## Selection of a crystal of prescribed mean nearest-neighbour distance from crystals that contain titanium

Sequential r2SCAN calculations in VASP 6.6.1 are used to identify, among 8 crystals that contain titanium, a crystal with a mean nearest-neighbour distance of 2.5958 Å within 0.0300 Å.

Prior values of mean atomic mass for every candidate are given in the table below.

| candidate | mean atomic mass (u) |
|---|---|
| BaCa2Ti3O9 (Cmmm) | 33.67 |
| Hf2TiMoSi4 (Pmmm) | 76.64 |
| TiH2 (fluorite) | 16.63 |
| TiVSi4 (P2_1/m) | 35.19 |
| Ti2Co3PtSi2 (Pm) | 65.47 |
| TiTaRu2 (P4/mmm) | 107.74 |
| TiWO4 (I-4m2) | 49.28 |
| TiW7 (Cmmm) | 166.84 |

Previous results for crystals that contain titanium establish a tendency for the mean nearest-neighbour distance to be larger where the mean atomic mass is higher. The search makes use of this. For BaCa2Ti3O9, the first candidate, the calculated mean nearest-neighbour distance is 2.0934 Å. The last value lies below the target. Moving to a higher mean atomic mass, TiTaRu2 (107.74 u) is calculated, and 2.6826 Å is obtained. Since the result is too high, the next candidate has a lower mean atomic mass. Hf2TiMoSi4, with 76.64 u, gives 2.5938 Å. As this result lies within tolerance of the target value, this crystal is the one sought.